At which strain along [0001] under uniaxial stress the volume per atom of Al2InSb3 (P3m1) comes to 31.79 Å³, within 0.01 Å³, is settled here by calculations with PBE+D3 in CP2K. Within this work, runs are possible at -0.5, 0, +0.5 and +1 % and at no other settings.

At +0.5 %, the first run yields 31.88 Å³.

It is known that stretching a crystal usually gives it more volume. With the present value too high, the next run therefore uses −0.5 %, which yields 31.69 Å³.

Linear estimation from the last two runs gives about +0.03 %. Of the available settings, 0 % lies nearest, and it yields 31.79 Å³.

Since this result is close enough to the target of 31.79 Å³, the search ends.